At which biaxial strain in the (100) plane does the density of WMoSeS3 (Cm) reach 6.752 g/cm³, within 0.030 g/cm³? This was determined by PBE+D3(BJ) calculations in VASP 6.6.1. Calculations are available only at -3, -1.5, 0, +1.5 and +3 %.

The search begins at -3 %, where the result is 7.379 g/cm³. The result up to this point is too high. Given that stretching a crystal usually lowers its density, the setting 0 % is taken next, and it gives 7.055 g/cm³. A straight line through the last two runs reaches the target at about +2.8 %. The nearest available setting, +3 %, gives 6.754 g/cm³. This result is close enough to the target, within the stated tolerance, and the search ends at this point.

The table below lists each run described above, in the sequence in which it was performed.

```
strain (%)  density (g/cm³)
-3                    7.379
0                     7.055
3                     6.754
```